## Screening films with (010) faces that contain cobalt by density of states near the Fermi level

Which of 10 films with (010) faces that contain cobalt has a density of states near the Fermi level of 0.96 states/eV per atom, within 0.02 states/eV per atom? We calculate the density of states near the Fermi level for one candidate at a time, using PBEsol in GPAW. For each candidate, the mean nearest-neighbour distance is already known from earlier calculations. The table shows these values.

```
candidate          crystal structure                    film  mean nearest-neighbour distance (Å)
Al2CoPt(010)                  Pmc2_1                  20.6 Å                                2.429
Sc3CoC4(010)                    Immm                   4.3 Å                                1.769
Fe3Co2Ni5B10(010)                  –  7 Å, Co at the surface                                1.925
CoNiSiGe(010)                 Pmn2_1                  10.5 Å                                2.300
CoPtSi2(010)                  Pmc2_1                   5.9 Å                                2.274
FeCoB(010)                      Ima2                   5.0 Å                                1.992
InCoAuBi(010)                 Pmn2_1                  21.3 Å                                2.643
FeCo(010)                       Cmmm                  12.0 Å                                2.400
AlCo2Ir(010)                    Immm                   6.1 Å                                2.431
Al5CoNi(010)                      Cm                   5.6 Å                                2.368
```

Earlier results for films with (010) faces that contain cobalt show a trend. Those with a larger mean nearest-neighbour distance mostly have a higher density of states near the Fermi level. I used this to choose the next candidate.

1. First we calculate AlCo2Ir(010). It gives 1.04 states/eV per atom.
2. The value is too high, so the next crystal needs a smaller mean nearest-neighbour distance. We try CoNiSiGe(010) (2.300 Å) and get 0.77 states/eV per atom.
3. A linear estimate from the last two results gives a mean nearest-neighbour distance of about 2.392 Å. FeCo(010) is the closest of the remaining candidates, with 2.400 Å. It gives 0.95 states/eV per atom.

The value is close enough to 0.96 states/eV per atom. This crystal is the answer.